### The biaxial strain in the (0001) plane at which CuAgCl2 (P3m1) reaches the target mean nearest-neighbour distance

For CuAgCl2 (P3m1), the mean nearest-neighbour distance is to be brought to 2.370 Å, within 0.002 Å, by varying the biaxial strain in the (0001) plane. Calculations with PET-OMat-S in UPET 0.3.1 supply the values. The accessible settings are limited to -2.4, -1.2, 0, +1.2 and +2.4 %.

A first calculation at 0 % yields 2.381 Å.

It is established that stretching a crystal usually moves its atoms apart. With the value so far too high, the search continues at -1.2 %. The result is 2.370 Å.

This is within the tolerance, and the search ends.